Goal: find, among 14 films with (010) faces that contain sulfur, a crystal with an electron affinity of 3.152 eV, within 0.080 eV. We run r2SCAN in VASP 6.6.1 on one candidate at a time. For the structures, we started from ones relaxed with PBEsol. The table below collects the band gap of the candidates, as found in earlier calculations.

```
candidate,crystal structure,film,band gap (eV)
K3S2Cl3O7(010),–,"8 Å, S at the surface",3.8
ZrS2(010),P2_1/c,12.7 Å,1.0
MgCd3S4(010),P2_1/m,7.6 Å,0.9
Sn2TeS(010),Cm,8.5 Å,0.8
Zn2CdHgS4(010),Cm,9.9 Å,2.0
CuAgS(010),Cmcm,13.5 Å,0.4
Au2S3(010),Fdd2,10.6 Å,0.5
Mg3Se2S(010),Cmc2_1,10.8 Å,3.4
AlAgSeS(010),Cc,12.2 Å,2.1
NaLiS2(010),C2/m,11.4 Å,1.4
Ge3TeSeS(010),Cm,4.0 Å,1.2
Cd3Se2S(010),Imm2,19.1 Å,1.5
BaCSNCl(010),P2_1/m,9.1 Å,4.4
SnS(010),Pnma,8.0 Å,1.3
```

For films with (010) faces that contain sulfur, a larger band gap has mostly gone with a smaller electron affinity in earlier results, so that's a useful guide here.

First up is BaCSNCl(010): 1.479 eV. This is too low. A crystal with a smaller band gap is next. This is Zn2CdHgS4(010), with a band gap of 2.0 eV. It gives 4.067 eV. Since the result is above the target, we pick Mg3Se2S(010) with its larger band gap of 3.4 eV. That gives 3.125 eV. This crystal fits, and the search ends after three runs.